For AlGaIn2P4 (R3m), the pressure is varied until the mean nearest-neighbour distance is 2.4516 Å within 0.0010 Å. Each run is a GFN1-xTB calculation in tblite. The settings open to us are limited to 0, 1, 2 and 3 GPa.

First run at 0 GPa gives 2.4621 Å.

Current result too high, and pressure usually brings the atoms closer together, so the search moves to 1 GPa. Result: 2.4518 Å.

Close enough to 2.4516 Å, and the search stops here.